**A search over strain along the line at right angles to a shortest lattice vector under uniaxial stress for a target minimum direct gap in WMoSeS3 (single layer)**

The question is at which strain along the line at right angles to a shortest lattice vector under uniaxial stress the minimum direct gap of WMoSeS3 (single layer) reaches 1.782 eV, within 0.009 eV. We answer it with GFN1-xTB calculations in tblite 0.8.0. Each run must use one of the settings -1.6, -0.8, 0, +0.8 and +1.6 %. Other settings are not available.

The starting point is 0 %, with a result of 1.754 eV. This is too low, and one point alone does not tell us which way to move. The second run, at +1.6 %, gives 1.665 eV. From a linear estimate through the two most recent runs, the target should lie at about -0.50 %. The next run is at -0.8 %, the nearest available setting, and gives 1.798 eV. Between -0.8 % and 0 % there is no further setting to try. Their results bracket the target of 1.782 eV, but neither lies within the tolerance, so the search stops here. We report -0.8 % as the closest, with 1.798 eV, and note that a linear interpolation places the target at about -0.51 %.

Below, the runs described in this section are listed in the order in which they were done.

| strain (%) | minimum direct gap (eV) |
|---|---|
| 0 | 1.754 |
| 1.6 | 1.665 |
| -0.8 | 1.798 |